Which of 12 crystals that contain bismuth has a Young's modulus of 99.0 GPa, within 3.0 GPa? We calculate the Young's modulus with PET-OMAD-S+D3(BJ) in UPET, one candidate at a time.

Earlier calculations give the mean nearest-neighbour distance of each candidate:

```
candidate           mean nearest-neighbour distance (Å)
GaBiSeO6 (P312)                                  1.8888
GeSnBi4Se8 (Cm)                                  2.8029
AlGa2BiN4 (Pm)                                   1.9495
Bi2TeSe (P3m1)                                   2.9803
In5BiSb4 (R3m)                                   2.7957
Bi4Sb4Te6Se5S (Pm)                               2.9264
Li2NbBiO6 (R3)                                   1.9992
Li2BiSbO6 (R3)                                   2.0208
BiSbTeSe2 (R3m)                                  2.8729
BiSb5Te6Se3 (Cm)                                 2.9538
ScBi2SbS6 (R3m)                                  2.6509
BiPS4 (I-4)                                      2.1842
```

Earlier results for crystals that contain bismuth show a trend: as the mean nearest-neighbour distance grows, the Young's modulus mostly falls. This trend steers the choice of the next candidate.

For Li2BiSbO6, the first candidate, the calculation gives 82.9 GPa. Since the value is too low, we choose GaBiSeO6, whose mean nearest-neighbour distance is smaller at 1.8888 Å. Its result is 180.1 GPa. A linear estimate points to a mean nearest-neighbour distance of roughly 1.9989 Å. The closest remaining candidate is Li2NbBiO6, with 1.9992 Å. It yields 125.7 GPa. No candidate is left to try in the range that matters. The rule guiding the search, together with the results so far, puts the mean nearest-neighbour distance of the wanted crystal between 1.9992 Å and 2.0208 Å. The closest value so far is 82.9 GPa, for Li2BiSbO6. The search ends here.